### Selection from films with (111) faces by work function

Calculations with r2SCAN in the unnamed plane-wave code are performed on one candidate at a time to find which of 12 films with (111) faces has a work function of 4.01 eV, within 0.06 eV.

Earlier calculations provide the mean nearest-neighbour distance for each candidate, as summarized below.

```
candidate	crystal structure	film	mean nearest-neighbour distance (Å)
Nb2Mo9(111)	–	10 Å, Nb at the surface	2.641
MnPt3(111)	Cu3Au type	11.3 Å	2.734
CoSi2(111)	fluorite	15.3 Å	2.288
Cu9Ag6Au5(111)	–	11 Å, Ag at the surface	2.613
In8Ag3Au(111)	Pm-3m	7.6 Å	2.825
YPb3(111)	Cu3Au type	17.0 Å	3.281
Cu3Au(111)	Cu3Au type	10.7 Å	2.594
HfRh3(111)	Cu3Au type	6.7 Å	2.708
LiAl3(111)	Cu3Au type	14.0 Å	2.788
Th2Pb3Bi3(111)	–	11 Å, Bi at the surface	3.324
Al(111)	fcc	21.0 Å	2.824
TiPt3(111)	Cu3Au type	6.8 Å	2.702
```

For films with (111) faces, it is known from earlier results that the work function is mostly smaller where the mean nearest-neighbour distance is larger. This relation served as a guide in the search.

The search is begun with HfRh3(111), giving 4.67 eV. The result lies above the target. Accordingly, In8Ag3Au(111), whose mean nearest-neighbour distance of 2.825 Å is larger, is calculated next and gives 4.01 eV. This crystal is therefore the one that was sought, and the search was concluded after two runs.